This section asks which biaxial strain in the (001) plane gives SiGe5N8 (I-4) a minimum direct gap of 3.728 eV, within 0.020 eV. Each run is an HSE06@PBE calculation in GPAW. We used crystal structures relaxed earlier with r2SCAN. Runs are only possible at the following settings: -1, 0, +1 and +2 %.

We start at 0 %, which gives 3.855 eV. The value is above the target. One run alone cannot tell us the direction, so we try -1 % next and obtain 3.967 eV. A linear estimate from the last two results puts the target near +1.1 %. We therefore run at +1 %, the closest available setting, and obtain 3.721 eV. This meets the tolerance, and the search ends here, having taken three runs in total.